The aim was to find which of 12 crystals of space group Imm2 had a band gap of 2.07 eV, within 0.09 eV. The band gap was calculated with PBE+D3(BJ) in CP2K for one candidate at a time. Earlier calculations had already provided the mean nearest-neighbour distance for each candidate, as shown below.

```
candidate,mean nearest-neighbour distance (Å)
MgZn4Se4S,2.4406
Zn5Te2Se3,2.4923
Cu2GeSe3,2.3889
LiNO2,1.5148
AlIn6Sb3As4,2.6828
Ga2InSb3,2.6898
AlB3P4,1.9102
AlGaInP3,2.3990
AlB7As8,1.9831
AlB3As4,2.0126
Ge2N2O,1.8098
AlB3N4,1.4991
```

Earlier results for crystals of space group Imm2 showed that those with a larger mean nearest-neighbour distance mostly had a smaller band gap, and this guided the choice of candidates. Starting with AlB3As4, the calculation gave 0.00 eV. Being too low, the result led to the choice of AlB3N4, a crystal with a smaller mean nearest-neighbour distance of 1.4991 Å, which yielded 2.37 eV. A straight line through the last two results put the target at a mean nearest-neighbour distance of about 1.5641 Å. Of the candidates left, LiNO2 came nearest, at 1.5148 Å, and it gave 2.08 eV. This result identified the crystal that had been sought, after three runs.